Transverse strain of MgSc (CsCl type) as a function of strain along [110] under uniaxial stress

Problem: at which strain along [110] under uniaxial stress does the transverse strain of MgSc (CsCl type) reach -0.36 %, within 0.04 %? Calculations with PBE in VASP 6.6.1 answer this. Admissible settings: -1.6, -0.8, +0.8 and +1.6 %. No intermediate values can be computed.

First run: -1.6 %, result 0.48 %.

The current result is too high. It is known that a crystal that is stretched in one direction usually shrinks across it. The search therefore moves to -0.8 %, which yields 0.23 %.

A line through the last two points meets the target at about +1.09 %. The run at +0.8 %, the nearest setting, yields -0.20 %.

From the last two runs, a straight line puts the target near +1.40 %. Taking the closest setting, +1.6 %, gives -0.38 %.

The tolerance is met, so no further run is needed.